# Finding a crystal with a set Debye temperature among crystals that contain aluminium

I have 14 crystals that contain aluminium to choose from, and I want one with a Debye temperature of 330.3 K within 20.0 K. I compute the Debye temperature for one candidate at a time, with MACE-MPA-0 in MACE 0.3.16. The mean atomic mass of each candidate is already known and is listed below.

| candidate | structure | mean atomic mass (u) |
|---|---|---|
| AlGaSe3 | R3c | 66.72 |
| Mn2AlGaPb2 | P4mm | 103.50 |
| AlGa7C2O8 | P1 | 37.06 |
| AlNiCuRh | Pmm2 | 63.03 |
| AlIn2Bi3 | P3m1 | 147.26 |
| ZnAl2In2CdO8 | Imm2 | 42.10 |
| AlGa4As4P | I-4m2 | 63.65 |
| AlNO4 | P3_221 | 17.50 |
| Sr2AlO4 | I4/mmm | 38.03 |
| AlGa3SbAs3 | Cm | 72.83 |
| AlAgTe2 | R3m | 97.51 |
| MgZnAl4O8 | F-43m | 23.26 |
| Al2InBAs4 | Cm | 59.91 |
| TiAlCu2 | P4mm | 50.49 |

Earlier results for crystals that contain aluminium show that those with a higher mean atomic mass mostly have a lower Debye temperature, and I used this to guide my choice. Starting with AlAgTe2, I get 138.4 K for the Debye temperature. Since the result is too low, I moved to AlNiCuRh, whose mean atomic mass is lower at 63.03 u. The result is 381.8 K. Drawing a straight line through the two latest results suggests a mean atomic mass of roughly 70.33 u. The closest remaining crystal is AlGa3SbAs3, at 72.83 u, which yields 277.8 K. From a linear estimate over the last two runs, the mean atomic mass should be about 67.88 u. The closest remaining candidate is AlGaSe3 at 66.72 u, which gives 241.7 K. Against the rule of thumb, AlGaSe3 took the result further from the target. The mean atomic mass is clearly not the only factor, and the search goes on. Since the result is too low, I moved to AlGa4As4P, whose mean atomic mass is lower at 63.65 u. The result is 330.7 K. I therefore ended the search here, since this is the crystal I set out to find.